Calculations with PBE in SIESTA are used to determine the biaxial strain in the (001) plane at which the minimum direct gap of BaTiO3 (P4mm) comes to 2.43 eV, within a tolerance of 0.01 eV. In answering it, we can draw only on calculations at -1, 0, +1 and +2 %, the settings at which runs are possible.

We begin at 0 %, where the calculation yields 2.33 eV. This is too low, and a single run does not tell us which way to move, so a second run is made at −1 %. It gives 2.42 eV. This lies within the tolerance of the target, so the search ends here.